This part of the work searches over number of layers for WS2 (P6_3/mmc) until its band gap matches 1.2 eV to within 0.1 eV, using LDA calculations in PySCF 2.15.1. For the geometry, we relied on structures relaxed earlier with PBE+D3(BJ). For now, the set of settings we can run is limited to 1, 2, 3 and 4 layers.

At 4 layers, the starting point, the result is 0.8 eV. A value that is too low from the very end of the range narrows things down to one side. Our next run therefore used 2 layers, and it returned 1.2 eV. This is close enough to the target of 1.2 eV, and we stop after two runs.